Adjusting pressure to reach a target lattice parameter a in MoSi2 (I4/mmm)

Calculations at the PBE level in VASP are used here to find at which pressure the lattice parameter a of MoSi2 (I4/mmm) equals 3.2024 Å, within 0.0030 Å. We can run the calculations at 0, 3, 6 and 12 GPa, and at no other settings.

At 0 GPa, the first result is 3.2178 Å. The value so far is too high. Because pressure usually shortens the lattice parameters, the next run uses 6 GPa, which gives 3.1863 Å.

A straight line through the last two runs reaches the target at about 2.9 GPa. The nearest available setting is 3 GPa, which gives 3.2016 Å. Being within the tolerance, this result concludes the search.